Which of 10 crystals of space group P3m1 has a volume per atom of 11.1 Å³, within 0.7 Å³? The volume per atom is calculated for one candidate at a time with PBEsol in the unnamed code.

The table below gives the known mean atomic mass of every candidate.

<table>
<tr><th>candidate</th><th>mean atomic mass (u)</th></tr>
<tr><td>Cd4TeSe2S</td><td>96</td></tr>
<tr><td>HfAlCN</td><td>58</td></tr>
<tr><td>AlWCO</td><td>60</td></tr>
<tr><td>Si4Ge5Sn2C</td><td>60</td></tr>
<tr><td>In2SbAs</td><td>107</td></tr>
<tr><td>AlGaIn4As6</td><td>84</td></tr>
<tr><td>SiC2</td><td>17</td></tr>
<tr><td>AgAuPdSn2</td><td>130</td></tr>
<tr><td>TiWC</td><td>81</td></tr>
<tr><td>CuRh</td><td>83</td></tr>
</table>

Earlier results for crystals of space group P3m1 show that those with a higher mean atomic mass mostly have a larger volume per atom. This guides the choice among the candidates. The first candidate is In2SbAs, with a volume per atom of 31.3 Å³. To lower the result, we choose SiC2, whose mean atomic mass of 17 u is lower. The calculation gives 8.9 Å³. This is too low, so a crystal with a higher mean atomic mass is next: HfAlCN, with 58 u. It gives 11.0 Å³. This result lies within the tolerance, which identifies the crystal being searched for.